Objective: one of 12 crystals of three elements with a density of 4.602 g/cm³, to within 0.070 g/cm³. Method: CHGNet 0.3.0 in the chgnet package, one candidate per run. For guidance, the already known mean atomic mass of the candidates is tabulated below.

| candidate | mean atomic mass (u) |
|---|---|
| NbVO4 (P-42_1m) | 35 |
| SrZrO3 (Imma) | 45 |
| CuSeO4 (Cmcm) | 34 |
| TiSiGe (Fdd2) | 50 |
| Ga4As3P (P-43m) | 67 |
| TiCuO2 (R-3m) | 36 |
| Si3GeO8 (C2/m) | 24 |
| CaHfO3 (cubic perovskite) | 53 |
| TaAgO3 (cubic perovskite) | 67 |
| SrTiO3 (cubic perovskite) | 37 |
| MoSO (half-Heusler) | 48 |
| Al2InP3 (Cmc2_1) | 44 |

Previous results for crystals of three elements establish a tendency for the density to be higher where the mean atomic mass is higher. The search makes use of this.

Starting with SrZrO3, the density is 5.232 g/cm³. This is above the target, so the next candidate has a lower mean atomic mass: SrTiO3, with a mean atomic mass of 37 u. It gives 4.967 g/cm³. A linear estimate in mean atomic mass gives about 26 u. The best match left is Si3GeO8 (24 u), with 4.666 g/cm³. This is the crystal that was sought, and the search ends.